Our aim was to tune the strain along [001] under uniaxial stress until the volume per atom of GaP (zinc blende) came within 0.02 Å³ of 20.27 Å³. All runs were done in SIESTA with LDA. Our choice was restricted to the settings we could actually run, which were 0, +1.5, +3 and +4.5 %.

At 0 %, the result is 19.90 Å³. Our current value is too low. From physics we expect that stretching a crystal usually gives it more volume. Following that, we chose +1.5 %, and it gave 20.02 Å³. Following a straight line through the two latest points, the target should be at roughly +4.6 %. At +4.5 %, the closest setting available, we get 20.27 Å³. That lies within the tolerance of the target, so no more runs are needed.